Which of the crystals that contain tellurium has the wanted effective electron mass

Which of 15 crystals that contain tellurium comes to an effective electron mass of 0.68 mₑ, give or take 0.02 mₑ? To find out, PBE+D3(BJ) calculations in VASP are run for one candidate at a time. Earlier calculations have already provided the minimum direct gap of every candidate, summarised in the table that follows.

```
candidate             minimum direct gap (eV)
HgPbTeSe (P6_3mc)                       0.630
Sc3BiTe5Se (Cm)                         0.455
W3MoTe2Se6 (P3m1)                       1.148
Mg3Te2Se (P3m1)                         1.941
Al8Te4Se3S (P3m1)                       1.142
TeSe11 (C2)                             0.371
Cs2SiTe4 (P-1)                          1.253
Bi3SbTe3S3 (Pm)                         0.359
In6Te3Se2S (Cm)                         0.759
Ga3In9TeSe6S5 (P31m)                    0.579
InTeI (P2_1/c)                          1.029
Bi2Te2S (R3m)                           0.601
MoTeSe (Pmma)                           0.802
MgTeO (R3)                              0.599
WMo3Te2Se3S3 (Pm)                       0.786
```

For crystals that contain tellurium, earlier calculations indicate that where the minimum direct gap is larger, the effective electron mass is mostly larger as well. This trend steers the search. The first candidate is HgPbTeSe, with a calculated effective electron mass of 0.61 mₑ. The value is too low, which points to a larger minimum direct gap. The next choice, In6Te3Se2S at 0.759 eV, yields 0.16 mₑ. The result for In6Te3Se2S moved away from the target, against the rule of thumb, so the minimum direct gap is clearly not all that counts. The search continues nonetheless. To bring the result up, a crystal with a larger minimum direct gap is needed, and Cs2SiTe4, with a minimum direct gap of 1.253 eV, gives 0.70 mₑ. The value is close enough to the target of 0.68 mₑ, so the search ends with this crystal.